Strain along [100] under uniaxial stress as a control on the uniaxial stress of CdSe4S (Pmn2_1)

This search looks for the strain along [100] under uniaxial stress that brings the uniaxial stress of CdSe4S (Pmn2_1) to −0.551 GPa within 0.060 GPa. All runs use MACE-MPA-0+D3(BJ) in MACE 0.3.16. The available settings were limited to -1.6, -0.8, +0.8 and +1.6 %.

With the setting at +1.6 %, the first result is 0.556 GPa. With the value too high, the choice of the next setting follows from the fact that more stretching needs more tensile stress. It is +0.8 %, with a result of 0.279 GPa. From a linear estimate through the last two runs, the target lies near −1.60 %, so the next run is at −1.6 %, the closest setting available. It gives −0.549 GPa. This is within the tolerance, and the search ends after three runs.